Finding the biaxial strain in the (100) plane that gives AgMo (Cmmm) a chosen strain normal to the plane

Goal: find the biaxial strain in the (100) plane at which the strain normal to the plane of AgMo (Cmmm) equals 1.908 % to within 0.300 %. Method: r2SCAN calculations in VASP. Only the following settings can be used in a run: -2, -1, +1 and +2 %.

At -2 %, the first run gives 3.527 %. The next run uses +1 % and gives -1.653 %. This choice follows from two facts: the value so far is too high, and a crystal that is stretched in a plane usually gets thinner across it. The linear estimate from the last two runs is about -1.1 %. At -1 %, the nearest available setting, the result is 1.734 %. This is within the tolerance, so the search ends.

The following table summarizes every run above, listed in the sequence in which it was done.

\begin{tabular}{lr}
\hline
strain (\%) & normal strain (\%) \\
\hline
-2 & 3.527 \\
1 & -1.653 \\
-1 & 1.734 \\
\hline
\end{tabular}